Goal: a band gap of 5.05 eV, with a tolerance of 0.20 eV. Candidates: 10 crystals of space group R-3c that contain oxygen. Method: revPBE in GPAW 26.7.0, one crystal per run. The crystal structures were relaxed beforehand with r2SCAN. Each candidate comes with a known mean atomic mass, as follows:

| candidate | mean atomic mass (u) |
|---|---|
| Ti2O3 | 28.7 |
| NaNO3 | 17.0 |
| MgCO3 | 16.9 |
| CaGeO3 | 32.1 |
| CaCO3 | 20.0 |
| Cr2O3 | 30.4 |
| Bi2O3 | 93.2 |
| In2O3 | 55.5 |
| MnCO3 | 23.0 |
| CdCO3 | 34.5 |

Among crystals of space group R-3c that contain oxygen, those with a higher mean atomic mass mostly have a smaller band gap, according to earlier results. The choice follows that.

The first candidate is NaNO3. Its band gap comes out as 3.15 eV. Too low. A crystal with a lower mean atomic mass comes next: MgCO3, at 16.9 u. It gives 5.18 eV. This is the crystal that was looked for.